## Required biaxial strain in the (100) plane for a target volume per atom in YVO4 (I4_1/amd)

For YVO4 (I4_1/amd), which biaxial strain in the (100) plane gives a volume per atom of 12.960 Å³ within 0.040 Å³? Calculations with r2SCAN in VASP answer this. Runs are possible at -2, -1, 0, +1 and +2 % only.

At 0 %, the first calculation gives 13.338 Å³. Current result: too high. From physics, stretching a crystal usually gives it more volume. So the search moves to -1 %. Result: 13.145 Å³. The last two points, joined by a straight line, hit the target near -2.0 %. Next run: -2 %. Result: 12.954 Å³. The target was 12.960 Å³. This result is within the tolerance, so the search stops.